Screening crystals of the CdI2 type by maximum zone-centre phonon frequency without LO shift

Here 9 crystals of the CdI2 type are searched for a maximum zone-centre phonon frequency without LO shift of 218.52 cm⁻¹, within 8.00 cm⁻¹, with one candidate at a time calculated by PBEsol in VASP 6.6.1.

Listed below is the volume per atom of each candidate, taken from earlier calculations.

| candidate | volume per atom (Å³) |
|---|---|
| NaGe2 | 23.20 |
| ZnAl2 | 15.62 |
| ZrTe2 | 28.49 |
| TiTe2 | 25.39 |
| MgSi2 | 19.01 |
| HfTe2 | 28.62 |
| SrGe2 | 24.72 |
| Co2Ir | 11.93 |
| BaSi2 | 24.44 |

Earlier results for crystals of the CdI2 type show that those with a larger volume per atom mostly have a lower maximum zone-centre phonon frequency without LO shift, which guides the choice among these candidates.

First comes NaGe2, with a maximum zone-centre phonon frequency without LO shift of 252.06 cm⁻¹.

Since the result is too high, the next candidate has a larger volume per atom. This is TiTe2, at 25.39 Å³, and it gives 277.44 cm⁻¹.

The result for TiTe2 went the wrong way, which shows that the volume per atom is not the only thing that counts. The search continues from here. With the result above the target, HfTe2 is chosen for its larger volume per atom of 28.62 Å³. It gives 182.71 cm⁻¹.

On a straight line through the two latest results, the target lies near a volume per atom of 27.40 Å³. Among the remaining candidates, ZrTe2 (28.49 Å³) is closest and yields 221.31 cm⁻¹.

Since this is within the tolerance of the target value, this crystal is the one that was looked for, found after four runs.